The aim was to find which of 11 crystals of space group P6_3mc that contain carbon had a density of 4.87 g/cm³, within 0.20 g/cm³. The density was calculated for one candidate at a time with PET-MAD-S 1.6 in UPET.

Each candidate's mean atomic mass was known beforehand, as listed here.

```
candidate  mean atomic mass (u)
HfSiC2                     57.6
NbSiC2                     36.3
VSiC2                      25.8
ZrSiC2                     35.8
TaC                        96.5
ZrTiC2                     40.8
Ti2TaSiC2                  54.8
Al5AsC3                    27.3
HfNbAlC                    77.6
AuCSN                      63.8
TiTaC2                     63.2
```

Candidates were chosen using a trend seen in earlier results for crystals of space group P6_3mc that contain carbon, where a higher mean atomic mass mostly came with a higher density.

The search started from Al5AsC3, which gave 3.34 g/cm³. To raise the value, a higher mean atomic mass was needed. NbSiC2, with a mean atomic mass of 36.3 u, came next and gave 4.91 g/cm³. The value was within the tolerance, so this crystal was taken as the result of the search.